Target: a volume per atom of 20.003 Å³ for ReWSe2S2 (Pm), within 0.100 Å³. Variable: share of Se replaced by Te. Method: PBE+D3(BJ) in VASP 6.6.1. Runs can be made only at 0, 25, 50, 75 and 100 %. Settings in between cannot be run.

The first run is at 0 %. It gives 18.371 Å³.
The first run used a setting at one end of the range. Its result was too low. Only settings on one side remain. The next run uses 50 % and gives 19.430 Å³.
By a linear estimate the target lies near 77 %. The nearest setting available is 75 %. Result: 20.034 Å³.
The tolerance is met. The search stops here.

Below is every run from the text above, in the order of calculation.

| share replaced (%) | volume per atom (Å³) |
|---|---|
| 0 | 18.371 |
| 50 | 19.430 |
| 75 | 20.034 |